## Searching over the thickness of a film with (110) faces for a wanted minimum direct gap of GaN (zinc blende)

At which thickness of a film with (110) faces does the minimum direct gap of GaN (zinc blende) reach 3.313 eV, within 0.007 eV? We answer this with calculations using PBE0@PBE in GPAW 26.7.0. These calculations start from structures relaxed with PBE. The runs are limited to 6.4, 8, 9.7 and 11.3 Å.

The first setting tried is 8 Å. It yields 3.340 eV.

We are above the target. With one run, the trend is unknown. The next run is at 9.7 Å and gives 3.317 eV.

This value is close enough to the target. No further runs are needed.